### Finding the pressure that sets the minimum optical phonon frequency of Bi (R-3m)

Worked exercise: using PBEsol in VASP 6.6.1, determine the pressure for which the minimum optical phonon frequency of Bi (R-3m) equals 63.02 cm⁻¹ to within 0.50 cm⁻¹. The calculations can be carried out only at the following settings: 0, 1, 2 and 4 GPa.

A first calculation at 0 GPa yields 65.84 cm⁻¹.
The opening run, at an extreme setting, gave too high a value. That leaves settings on a single side. Next is 1 GPa, with a result of 63.29 cm⁻¹.
The value is now close enough to 63.02 cm⁻¹, and no further runs are needed.